Calculations with MACE-MPA-0 in MACE 0.3.16 were used to find the share of Cd replaced by Mg that brings the lattice parameter c of ZnCdO2 (P-4m2) to 4.536 Å within 0.020 Å. The computed settings are restricted to 0, 33.3, 66.7 and 100 %.

The first run, at 66.7 %, gives 4.651 Å. The result lies above the target. A second run at 33.3 %, needed to establish the direction, gives 4.781 Å.

The last two results, connected by a straight line, meet the target at about 96 %. At 100 %, the closest available setting, the result is 4.535 Å. The deviation from the target of 4.536 Å is within the tolerance, and the search ends after three runs.